## Selecting from crystals that contain selenium by maximum zone-centre phonon frequency without LO shift

The aim is to find which of 8 crystals that contain selenium has a maximum zone-centre phonon frequency without LO shift of 184.0 cm⁻¹, within 4.0 cm⁻¹. The maximum zone-centre phonon frequency without LO shift is calculated for one candidate at a time with PBE+D3 in SIESTA. For each candidate, the mean nearest-neighbour distance from earlier calculations is given below.

```json
[
  {"candidate": "Sb2TeSe2", "structure": "R-3m", "mean nearest-neighbour distance (Å)": 2.93},
  {"candidate": "MgHgSe2", "structure": "P3m1", "mean nearest-neighbour distance (Å)": 2.60},
  {"candidate": "Bi2Sb2Te3Se3", "structure": "C2/m", "mean nearest-neighbour distance (Å)": 2.94},
  {"candidate": "LiSbSe2", "structure": "P4/nmm", "mean nearest-neighbour distance (Å)": 2.72},
  {"candidate": "In2SeS", "structure": "P-6m2", "mean nearest-neighbour distance (Å)": 2.63},
  {"candidate": "InSe", "structure": "R3m", "mean nearest-neighbour distance (Å)": 2.69},
  {"candidate": "InAuTeSe", "structure": "P3m1", "mean nearest-neighbour distance (Å)": 2.67},
  {"candidate": "HgPbSe2", "structure": "P3m1", "mean nearest-neighbour distance (Å)": 2.74}
]
```

The candidates are crystals that contain selenium. For such crystals that contain selenium, earlier results link a larger mean nearest-neighbour distance with a lower maximum zone-centre phonon frequency without LO shift in most cases. The choice relies on this link.

1. The search starts with InAuTeSe, which gives 213.3 cm⁻¹.
2. To bring the value down, HgPbSe2 is calculated next, with a larger mean nearest-neighbour distance of 2.74 Å. It yields 182.8 cm⁻¹.

With this result the target of 184.0 cm⁻¹ is met, and the search stops after two runs.